**What strain along [100] under uniaxial stress gives ZrHfO4 (Pmmn) the uniaxial stress we want?**

The aim is to find the strain along [100] under uniaxial stress that gives ZrHfO4 (Pmmn) a uniaxial stress of -2.27 GPa, within 0.20 GPa. This is worked out with a series of calculations using PET-OMat-S+D3(BJ) in UPET. Only -1, -0.5, +0.5 and +1 % are available as settings for the runs.

To begin with, a run at +0.5 % gives 1.25 GPa. The value so far is too high. Since more stretching needs more tensile stress, the next setting to try is -1 %, which gives -2.38 GPa. This meets the target of -2.27 GPa within the tolerance, so no further runs are needed. In all, the search took two runs. An interpolation between the runs suggests that exactly -2.27 GPa would come at about -0.955 %.